For Ni3Pd (Cmmm), which biaxial strain in the (100) plane gives a density of 10.495 g/cm³, within 0.020 g/cm³? We answer this with calculations in the unnamed plane-wave code, using PBEsol. The choice of settings is limited to -3.6, -2.4, -1.2 and 0 %, and no further values can be calculated.

At 0 %, the starting point, the result is 10.125 g/cm³. So far the result is too low. Given that stretching a crystal usually lowers its density, the setting on the side indicated is -1.2 %, and it yields 10.268 g/cm³.

From the last two runs, a linear estimate places the target near -3.1 %. The run at -3.6 %, the nearest available, yields 10.492 g/cm³. The result falls within the tolerance, so no further runs are needed. In all, three runs were made.